### Finding the biaxial strain in the (001) plane at which Si3GeO8 (C2) has a desired volume per atom

Using VASP 6.6.1 with PBEsol, we searched for the biaxial strain in the (001) plane that brought the volume per atom of Si3GeO8 (C2) to 14.935 Å³, within a tolerance of 0.060 Å³. Only the settings -1, 0, +1 and +2 % were available for the calculations.

The starting point was 0 %, with a result of 14.774 Å³.

The result was too low, so the next setting was taken on the side indicated by the relation that stretching a crystal usually gives it more volume. +1 % was then calculated, giving 15.059 Å³. Although the target of 14.935 Å³ lay between the results for the neighbouring settings 0 % and +1 %, neither was within the tolerance, and the search therefore found no suitable setting. The best result was 15.059 Å³, for +1 %. Interpolating linearly between the two gave an estimate of about +0.6 %.